The task is to find, among 12 crystals of space group P3m1 that contain nitrogen, a crystal whose band gap is 1.61 eV, with a tolerance of 0.06 eV. Each candidate is calculated in turn using rSCAN in GPAW. Before these calculations, the structures were relaxed with PBE. The mean atomic mass of each candidate is known already. The values are these:

\begin{tabular}{lr}
\hline
candidate & mean atomic mass (u) \\
\hline
ScGa2InN4 & 44.4 \\
Al4InBN6 & 26.5 \\
AlGaAsN & 46.4 \\
Al5InAs3N3 & 43.0 \\
Sc3AlGa2N6 & 32.1 \\
InAlN2 & 42.5 \\
W3MoN4 & 87.9 \\
Al5InP3N3 & 32.1 \\
Ga2AsN & 57.1 \\
YScAlN3 & 33.8 \\
ScGaIn2N4 & 50.0 \\
GaSbN2 & 54.9 \\
\hline
\end{tabular}

Earlier results for crystals of space group P3m1 that contain nitrogen show that those with a higher mean atomic mass mostly have a smaller band gap. This guides the choice of the next candidate.

For the first candidate, YScAlN3, the band gap comes out at 0.76 eV. As the result lies below the target, the next choice is Al4InBN6, with a lower mean atomic mass of 26.5 u. It gives 1.62 eV. This crystal meets the requirement, and the search is complete.